A worked example: setting the density of Al2O3 (R-3c) through the biaxial strain in the (0001) plane

Our question concerns Al2O3 (R-3c): for which biaxial strain in the (0001) plane is its density equal to 4.153 g/cm³, within a tolerance of 0.009 g/cm³? We answer it by calculation, using LAMMPS 22 Jul 2025 with rigid-ion Morse. Only the settings -1.5, -0.75, 0, +0.75 and +1.5 % are available for the calculations.

At +1.5 %, the calculated value is 3.978 g/cm³. The value so far is too low. We know that stretching a crystal usually lowers its density, so the next setting to try is +0.75 %. It gives 4.019 g/cm³.

A linear estimate from the last two runs places the target near -1.70 %. The closest setting we can use is -1.5 %, and there the result is 4.149 g/cm³. This lies within the tolerance, and we stop the search at this point.